### Controlling the mean nearest-neighbour distance of SiGeO4 (Cmmm) with the pressure

The question here is at which pressure the mean nearest-neighbour distance of SiGeO4 (Cmmm) comes to 1.8176 Å, to within 0.0009 Å. Calculations with PBE in CP2K 2026.2 are used to find it. We are restricted here to a fixed set of settings, namely 0, 2, 4, 6 and 8 GPa.

A first run at 8 GPa gives a value of 1.8063 Å. We know that pressure usually brings the atoms closer together. With the current value too low, this points to 6 GPa as the next setting, and the run there gives 1.8111 Å.

A straight line through the last two runs reaches the target at about 3.3 GPa. The nearest setting available is 4 GPa, which gives 1.8160 Å. The direction was right, but the target is not yet reached. Going on to 2 GPa, we obtain 1.8205 Å. At this point the search stops. The results for 2 GPa and 4 GPa, two adjacent settings, enclose the target of 1.8176 Å, but neither is within the tolerance, and no setting lies between them. Of the two, 4 GPa comes closest with 1.8160 Å. Interpolating linearly, one would expect the target near 3.3 GPa.

Let us collect the runs from this section in one table, keeping the order in which they were done.

```
pressure (GPa)	mean nearest-neighbour distance (Å)
8	1.8063
6	1.8111
4	1.8160
2	1.8205
```